## Setting the volume per atom of AuSn4 (Ccce) by biaxial strain in the (100) plane

This search determines the biaxial strain in the (100) plane that brings the volume per atom of AuSn4 (Ccce) to 26.566 Å³ (tolerance 0.050 Å³). Each run is a PBE calculation in CP2K. Runs are available only at -3.6, -2.4, -1.2 and 0 %.

The first run, at 0 %, gives 26.871 Å³. The last result is too high. Given that stretching a crystal usually gives it more volume, the search continues with -2.4 %. The result there is 26.210 Å³. A linear estimate from the last two runs puts the target near -1.1 %. The closest setting available is -1.2 %, and it yields 26.569 Å³. The search is complete after three runs, since this value is within the tolerance.